Screening crystals of space group Imm2 for a target transverse speed of sound

The aim is to identify, among 10 crystals of space group Imm2, a crystal whose transverse speed of sound is 3.591 km/s within 0.090 km/s. Candidates are calculated sequentially with MACE-MPA-0, using MACE.

For each candidate, the volume per atom from earlier calculations is given in the following table.

```
candidate     volume per atom (Å³)
MgZn4S5                       20.8
Hf3Ti2Nb2C7                   11.6
ZnAl2Ga2CdO8                  10.8
ZnSiO3                         9.2
GaIn2Tl2Sb5                   35.5
Mg3TeSeS                      28.1
Mg2CdSe2S                     26.8
Mg7Se6S                       26.6
CoNi3Rh                       11.8
MnFeCo2                       11.6
```

Earlier results for crystals of space group Imm2 show that those with a larger volume per atom mostly have a lower transverse speed of sound. This guides the choice of candidates. Mg2CdSe2S is calculated first. Its transverse speed of sound is 2.135 km/s. The result is too low. The next candidate therefore has a smaller volume per atom: CoNi3Rh, at 11.8 Å³, which gives 3.271 km/s. Since the value falls short of the target, the search moves to a smaller volume per atom and takes ZnSiO3 (9.2 Å³). Its result is 4.292 km/s. A linear estimate from the last two results puts the target near a volume per atom of 11.0 Å³. The nearest remaining candidate is ZnAl2Ga2CdO8 (10.8 Å³), which yields 3.530 km/s. The value is within the tolerance of the target, so this is the crystal that was looked for, and four runs were needed.